Search over share of S replaced by Te for a chosen lattice parameter a of AgCSN (R3m)

The lattice parameter a of AgCSN (R3m) was to be brought to 8.270 Å, within 0.040 Å, by choosing the share of S replaced by Te. Each run used HSE06 in the unnamed plane-wave code. Runs were possible only at 0, 33.3, 66.7 and 100 %.

The search started at 33.3 %, which gave 7.760 Å. The value was below the target. With a single run the direction was unknown, so a second run followed at 100 %, giving 8.292 Å. The result fell inside the tolerance, so no further runs were made. The search took two runs. Interpolating between runs, exactly 8.270 Å would have been reached at about 97.2 %.